Problem: determine the pressure that gives Lu4PdGe8 (Pmm2) a density of 9.7 g/cm³ ± 0.1 g/cm³. Method: CHGNet 0.3.0, as run in the chgnet package. Runs can be carried out at 0, 2.5, 5 and 10 GPa, and at no other setting.

A first calculation at 5 GPa gives 9.4 g/cm³. So far the value is too low. It is known that pressure raises the density. The search therefore moves to 10 GPa, with the result 9.7 g/cm³. This meets the target of 9.7 g/cm³ within the tolerance. The search is complete.